The question was at which share of N replaced by P the band gap of BN (Fmm2) reached 1.41 eV, within 0.20 eV. It was answered with GFN1-xTB calculations in tblite. Runs were available for 0, 25, 50, 75 and 100 %, and only for these.

At 100 %, the starting point, the result was 0.41 eV. With the first run at the end of the range and its value too low, only one direction was left to search. The run at 50 % followed and returned 0.87 eV.

Since the last step had not gone far enough, the search continued to 0 %. The result was 3.79 eV. The target lay between the results at 0 % and 50 %, so 25 %, between them, was run next. It gave 2.00 eV. No setting met the tolerance. The target of 1.41 eV lay between the results for the neighbouring settings 25 % and 50 %, but neither was close enough. The closest was 50 %, with 0.87 eV, and a straight line between the two results reached the target at about 38 %.